For TiNb3CN3 (R3m) I look for the biaxial strain in the (10-10) plane that brings the mean nearest-neighbour distance to 2.165 Å within 0.002 Å. The runs are PET-MAD-S 1.6 calculations done in UPET 0.3.1. For this question I am restricted to runs at -4.5, -3, -1.5 and 0 %.

Beginning with -4.5 %, I get 2.127 Å.

With the value too low at this point, I use the fact that stretching a crystal usually moves its atoms apart. Accordingly I run -1.5 % next, which gives 2.150 Å.

A linear estimate from the last two runs puts the target near +0.5 %. I run at 0 %, the closest available setting, and get 2.164 Å.

This is within the tolerance, so I stop here.

I list all runs described above in the order in which I made them.

```
strain (%),mean nearest-neighbour distance (Å)
-4.5,2.127
-1.5,2.150
0,2.164
```